Task: among 14 crystals that contain aluminium, find one with a minimum direct gap of 5.869 eV to within 0.200 eV. Candidates are calculated one after another with PBE0 in VASP 6.6.1. The crystal structures were relaxed beforehand with PBE. The candidates with their known mean atomic mass:

| candidate | mean atomic mass (u) |
|---|---|
| ScAl5N6 (R3) | 21.99 |
| Al5AuS8 (F-43m) | 42.03 |
| AlIn4BiP4 (Cm) | 81.91 |
| AlN (wurtzite) | 20.49 |
| AlGaCu2O4 (C2/m) | 35.97 |
| AlIn2N3 (P3m1) | 49.77 |
| Ba2TaAlO6 (P4/mmm) | 57.86 |
| AlIn2P3 (P3m1) | 58.26 |
| Sc2AlN3 (P-3m1) | 26.49 |
| AlGaInAs3 (P3m1) | 72.72 |
| Ca2TaAlO6 (P4/mmm) | 38.41 |
| AlGaIn2As4 (Fmm2) | 78.25 |
| YAl2InO6 (R32) | 35.37 |
| Al2GaP2N (P3m1) | 33.27 |

For crystals that contain aluminium, past results show mean atomic mass and minimum direct gap mostly moving in opposite directions: a higher mean atomic mass, a smaller minimum direct gap. That steers the search. AlGaCu2O4 goes first and gives 3.689 eV. Below target. Next is AlN, with a lower mean atomic mass (20.49 u). Result: 6.138 eV. A straight line through the last two results puts the target at a mean atomic mass of about 22.19 u. Of those left, ScAl5N6 (21.99 u) is closest, and it gives 5.859 eV. So this crystal is the one the search was after. Done after three runs.